### Finding a crystal with a given band gap among crystals that contain indium

We want to find, among 13 crystals that contain indium, one with a band gap of 1.1 eV, give or take 0.1 eV. Candidates are calculated one after another with r2SCAN in VASP. Structures were not relaxed in these runs but taken from a prior relaxation with PBEsol. We already have the mean atomic mass for all the candidates. It is given in the table below.

\begin{tabular}{lrr}
\hline
candidate & structure & mean atomic mass (u) \\
\hline
InCd2AsO2 & I4/mmm & 74.4 \\
InGeBiSe4 & I-4m2 & 101.8 \\
GaIn2AsP2 & I-4m2 & 72.7 \\
ScAlInN3 & Imm2 & 38.1 \\
Al2In3N5 & Cm & 46.8 \\
Y2InPdSn4 & P4/mmm & 109.2 \\
SrInAs & P3m1 & 92.5 \\
V2InAgO6 & P4/mmm & 42.1 \\
AlInBN3 & P2\_1 & 32.4 \\
ScInN2 & R3m & 46.9 \\
AlIn2SbP2 & Imm2 & 73.4 \\
Al2Ga3InN6 & P3m1 & 38.5 \\
In2Bi & P6\_3/mmc & 146.2 \\
\hline
\end{tabular}

For crystals that contain indium, previous results suggest that the band gap is usually smaller when the mean atomic mass is higher. This steers the search.

The search begins with Al2Ga3InN6, giving 1.4 eV. Since the value is too high, a crystal with a higher mean atomic mass comes next. That is Al2In3N5, at 46.8 u, and it yields 1.1 eV. This crystal is the one sought, which ends the search after two runs.